## Biaxial strain in the (0001) plane needed for a chosen band gap in Y2ScInN4 (R3m)

We look for the biaxial strain in the (0001) plane at which Y2ScInN4 (R3m) has a band gap of 0.581 eV, within 0.030 eV. The runs use vdW-DF-C09 in SIESTA 5.4.2. The structures were relaxed beforehand with PBEsol. The search is limited to -4.5, -3, -1.5 and 0 %. Runs at other settings are not possible.

First run: 0 %, giving 0.777 eV. The first run used an end setting and gave a value that was too high. Only settings on one side remain. The next is -1.5 %, which gives 0.640 eV. The change was in the right direction but too small. A run further on, at -3 %, gives 0.486 eV. Neighbouring settings -3 % and -1.5 % bracket the target of 0.581 eV. Neither result is close enough. The nearer one is -1.5 %, with 0.640 eV. A straight line between them meets the target at about -2.1 %.